Among 8 films that contain antimony, the search looks for one with an ionisation energy of 5.79 eV (within 0.04 eV). Each candidate is calculated separately with r2SCAN in the unnamed code.

Listed below is the mean nearest-neighbour distance for each candidate, known from calculations carried out earlier.

| candidate | crystal structure | film | mean nearest-neighbour distance (Å) |
|---|---|---|---|
| AlGaSbP(11-20) | R3m | 8.3 Å | 2.424 |
| Al3InSb3As(11-20) | R3m | 8.7 Å | 2.576 |
| Sr2MgSb2(100) | Cmc2_1 | 4.7 Å | 2.951 |
| Al2Ga3InSb6(10-10) | P31m | 13.1 Å | 2.658 |
| AlGaIn2Sb4(010) | Cm | 6.8 Å | 2.707 |
| In5Sb2AsP2(11-20) | R3m | 4.4 Å | 2.587 |
| Al6SbAs3P2(010) | Cm | 6.1 Å | 2.381 |
| BaSb2O6(11-20) | P-31m | 8.1 Å | 2.015 |

Among films that contain antimony, earlier results suggest that the ionisation energy mostly falls as the mean nearest-neighbour distance rises. The search uses this to choose the next candidate.

For the first candidate, Sr2MgSb2(100), the calculation gives 3.79 eV. That is below the target. The next candidate therefore has a smaller mean nearest-neighbour distance: Al6SbAs3P2(010), at 2.381 Å, which gives 5.53 eV. Too low, so the next choice is BaSb2O6(11-20), whose mean nearest-neighbour distance is smaller (2.015 Å). The result is 7.23 eV. The search ends here without a match. Judging by the results so far and by the rule that guided the search, the wanted crystal should have a mean nearest-neighbour distance between 2.015 Å and 2.381 Å, but none of the untried candidates lies in that range. The closest result was that of Al6SbAs3P2(010), at 5.53 eV.